Exercise: setting the volume per atom of LaInCu2O4 (C2/m) by changing the biaxial strain in the (001) plane

At which biaxial strain in the (001) plane does the volume per atom of LaInCu2O4 (C2/m) reach 16.159 Å³, within 0.030 Å³? We answer this with SevenNet-0 calculations in SevenNet 0.13.0. The settings you can choose from are -2, -1, 0, +1 and +2 %, and nothing in between can be run.

Starting at +1 %, we obtain 16.430 Å³. So far the value is too high. Since stretching a crystal usually gives it more volume, the next run uses -1 %, which gives 16.176 Å³. This lies within the tolerance of the target, so no further runs are needed.